The pressure at which the lattice parameter b of W3Si5Ge (Fmm2) reaches 13.65 Å, within 0.01 Å, is sought by calculations with PBEsol in the unnamed plane-wave code. Runs are restricted to 0, 2.5, 5, 7.5 and 10 GPa.

A first run is made at 0 GPa and gives 13.67 Å. The value obtained so far is too high. Since pressure usually shortens the lattice parameters, 5 GPa was run next, and 13.56 Å was obtained.

The results at 0 GPa and 5 GPa bracket the target. A run at 2.5 GPa is therefore made and yields 13.61 Å. Neither 0 GPa nor 2.5 GPa gives a result within the tolerance, although the target of 13.65 Å lies between them and no setting exists between the two. The best of them is 0 GPa, at 13.67 Å. A straight line between their results meets 13.65 Å at about 0.8 GPa.